The search for a given mean nearest-neighbour distance among crystals that contain sodium

Calculations with PBE in GPAW 26.7.0 are used to find, among 13 crystals that contain sodium, a crystal with a mean nearest-neighbour distance of 3.04 Å, within 0.03 Å. The candidates are treated one at a time.

The mean atomic mass of each candidate is already known and is listed in the following table.

\begin{tabular}{lrr}
\hline
candidate & structure & mean atomic mass (u) \\
\hline
NaInCl4 & R-3m & 47 \\
Na3Li2Ag3Se4 & Cm & 60 \\
Na4PdPtAs4 & C2/m & 69 \\
NaAgBrCl & R3m & 62 \\
NaPS3 & C2/m & 30 \\
Na2TaZnO4 & P-6m2 & 45 \\
K2NaAu3Sb2 & R-3m & 117 \\
NaLiSiH6 & F-43m & 7 \\
NaF & rock salt & 21 \\
BaNaZn2Ge2 & P-6m2 & 73 \\
NaSc2NbO6 & P4mm & 30 \\
BaNaPdH3 & P6\_3/mmc & 45 \\
K5Na3O4 & P-43m & 27 \\
\hline
\end{tabular}

The choice of candidates draws on earlier results for crystals that contain sodium, which indicate that a higher mean atomic mass mostly goes together with a larger mean nearest-neighbour distance. Starting with NaLiSiH6, the calculated mean nearest-neighbour distance is 1.74 Å. The result is below the target, which points to a crystal with a higher mean atomic mass. For K2NaAu3Sb2, with a mean atomic mass of 117 u, the value obtained is 3.05 Å. As this value is within the tolerance of the target, the search is concluded, and this crystal is the one sought.